CdCl2 (R-3m): reaching a target density by varying the biaxial strain in the (0001) plane

Which biaxial strain in the (0001) plane gives CdCl2 (R-3m) a density of 4.07 g/cm³? A result within 0.01 g/cm³ counts as a hit. Runs are made with r2SCAN+D3(BJ) in GPAW. The calculations can be done only at -1.5, -0.75, 0, +0.75 and +1.5 %.

We start at 0 %. The result is 4.13 g/cm³.

Our value is too high. It is known that stretching a crystal usually lowers its density. This points to +1.5 % as the next setting. With +1.5 %, the value is 4.07 g/cm³. The value lies within the tolerance. We stop after two runs.